The strain along [010] under uniaxial stress at which the mean nearest-neighbour distance of GdY3Cu2O8 (Amm2) equals 2.1004 Å, to within 0.0010 Å, is found by calculations in the unnamed plane-wave code with r2SCAN. Admissible settings: -2, -1, 0, +1 and +2 %. No intermediate values can be computed.

Starting at 0 % gives 2.1081 Å. The value so far is too high. Since stretching a crystal usually moves its atoms apart, the next run uses −1 %. It gives 2.1026 Å. The step was in the right direction but too small. At −2 %, further along, the value is 2.0970 Å. The search ends without a match. The neighbouring settings −2 % and −1 % give results on either side of 2.1004 Å, and both lie outside the tolerance. The nearer of the two is −1 % (2.1026 Å). Linear interpolation places the target at about −1.4 %.